Which of 15 crystals of space group C2 reaches a band gap of 2.3 eV? A deviation of up to 0.2 eV is accepted. The candidates are calculated one after the other, using PBE in Quantum ESPRESSO.

The following table gives the formation energy of the candidates. These values come from earlier calculations.

```
candidate,formation energy (eV/atom)
CdSi2SnO7,-2.1230
In3Ag7,-0.0407
RbLiBi2O4,-1.3419
Ti2SiGe3,-0.4368
Zn2GeO3,-1.2398
SiO2,-2.7641
Fe2CoNi3,-0.0391
Bi2AsPO8,-1.5314
Al7As4P3,-0.5488
VCo3NiMo,-0.0234
VCoNi3Mo,-0.1163
TiSi3O8,-2.8414
SiGe3O8,-1.8904
Nb2ZnCdO7,-2.1477
LiAlSiGeO6,-2.4111
```

Guide for the search: earlier results for crystals of space group C2. In these, the band gap is mostly smaller where the formation energy is higher.

1. First, VCoNi3Mo is tried. Its band gap is 0.0 eV.
2. Since the value is too low, RbLiBi2O4 follows. Its formation energy of -1.3419 eV/atom is lower. The calculation gives 2.3 eV.

The tolerance is met. This crystal is the result of the search.